Our candidates are 11 crystals that contain sodium. The goal is an effective electron mass of 0.163 mₑ, within 0.020 mₑ. Each calculation uses PBEsol in VASP and covers one crystal.

From earlier calculations, each candidate has a known band gap. The table collects them.

```
candidate            band gap (eV)
NaS (P6_3/mmc)                1.23
CsNaPb2I6 (P4/mmm)            1.22
NaAgBrCl (R3m)                2.11
Na2ZnSnO4 (P1)                1.37
NaAlTe2 (I4/mcm)              1.23
Na2WO4 (spinel)               4.94
Na3PSe4 (P-42_1c)             0.97
Na4MgZn3As4 (I-42m)           0.48
Na6AsPS8 (P-4)                1.61
Na2Te3 (Cmce)                 0.36
Na7LiO8 (C2/m)                1.87
```

Among crystals that contain sodium, a larger band gap mostly goes with a larger effective electron mass, according to earlier results. That helps us pick the next candidate.

We start with Na4MgZn3As4. The result is 0.062 mₑ. This is too low, so we go to a crystal with a larger band gap. That is CsNaPb2I6, with 1.22 eV. Its result is 0.163 mₑ. This is the crystal we were looking for.